## Searching over the biaxial strain in its plane for a target density of states near the Fermi level in HfNbS4 (single layer)

In this example we ask at which biaxial strain in its plane the density of states near the Fermi level of HfNbS4 (single layer) reaches 0.332 states/eV per atom, within 0.005 states/eV per atom. We answer the question with calculations using LDA in GPAW. Only the settings -2, -1, 0, +1 and +2 % are available for the calculations.

A first calculation is made at -1 %. The result is 0.345 states/eV per atom. The result exceeds the target. With only one point, the right direction is unknown, so a second calculation follows at +1 %. It gives 0.394 states/eV per atom.

The last two runs define a straight line, which crosses the target at approximately -1.5 %. At the nearest available setting, -2 %, we obtain 0.330 states/eV per atom. With this result the target is met within the tolerance. In total the search required three runs.